Target: a mean nearest-neighbour distance of 2.0532 Å for TiMoN (I-4m2), with a tolerance of 0.0007 Å. The setting to vary is the strain along [001] under uniaxial stress, and the calculations use PET-MAD-S 1.6 in UPET 0.3.1. The settings available for the runs are -1, 0, +1 and +2 %, and no others.

The search opens with a run at 0 %, which gives 2.0489 Å.

So far the result is too low. We know that stretching a crystal usually moves its atoms apart, so the next run uses +1 %. It gives 2.0530 Å. This is within the tolerance, so the search ends here.